## Screening crystals of space group P3m1 that contain selenium for a given formation energy

Here 13 crystals of space group P3m1 that contain selenium are screened for a formation energy of −0.3846 eV/atom, within 0.0200 eV/atom. The formation energy of each candidate is computed separately with PBEsol in GPAW.

The table below gives the known mean atomic mass for every candidate.

| candidate | mean atomic mass (u) |
|---|---|
| Zn2Cd2Te2SeS | 90 |
| MnFePb4Te2Se4 | 126 |
| AuSbSe2 | 119 |
| Zn4Hg2Te3Se3 | 107 |
| AgBiSe2 | 119 |
| Cd4Se3S | 90 |
| Zn2CdTe2Se | 96 |
| Cd2Hg2Te3Se | 136 |
| NiCuSe2 | 70 |
| Cd8SeS7 | 75 |
| Cd5HgTe4Se2 | 119 |
| MgZn3Te2Se2 | 79 |
| Mg2Cd2SeS3 | 56 |

The choice of candidates rests on earlier results for crystals of space group P3m1 that contain selenium. In these, the formation energy is mostly higher where the mean atomic mass is higher.

The first calculation is for AuSbSe2. It yields a formation energy of 0.0698 eV/atom.

Since the result lies above the target, a crystal with a lower mean atomic mass is taken next: MgZn3Te2Se2, at 79 u, which gives −0.6142 eV/atom.

A result that is too low calls for a higher mean atomic mass. The candidate Zn2CdTe2Se has 96 u. It yields −0.4290 eV/atom.

A straight line through the last two results puts the target at a mean atomic mass of about 100 u. Of the crystals left, Zn4Hg2Te3Se3 comes nearest (107 u) and gives −0.3837 eV/atom.

This crystal is therefore the one that was sought.